The question is at which strain along a shortest lattice vector under uniaxial stress the minimum direct gap of WTe2 (single layer) equals 1.11 eV, to within 0.01 eV. It is answered by PBE calculations carried out in CP2K 2026.2. Runs are available only at the following settings: -3, -1.5, 0, +1.5 and +3 %.

The initial calculation at +3 % yields 0.93 eV. The initial run, at the outermost available setting, gave a value that is too low. One side of the range is left. 0 % is tried next and yields 1.05 eV.

From a linear estimate the target lies at about -1.5 %. At -1.5 %, the nearest available setting, the value is 1.11 eV. The search is terminated: the tolerance is satisfied after three runs.